### Tuning the band gap of ZnSe (zinc blende) by biaxial strain in the (110) plane

Calculations with PBEsol in Quantum ESPRESSO were used to locate the biaxial strain in the (110) plane at which the band gap of ZnSe (zinc blende) came to 0.87 eV, within 0.02 eV. Only the settings 0, +1, +2 and +3 % were available for the calculations.

We started at 0 % and obtained 1.24 eV. An extreme setting was used first, and its result was too high. This left settings on one side only. Of these, +1 % was calculated next, with a result of 1.12 eV.

A linear estimate based on the last two runs gave about +3.1 %, and the next calculation was made at the nearest setting, +3 %. It gave 0.88 eV. The target of 0.87 eV was thus met within the tolerance, and no further runs were made.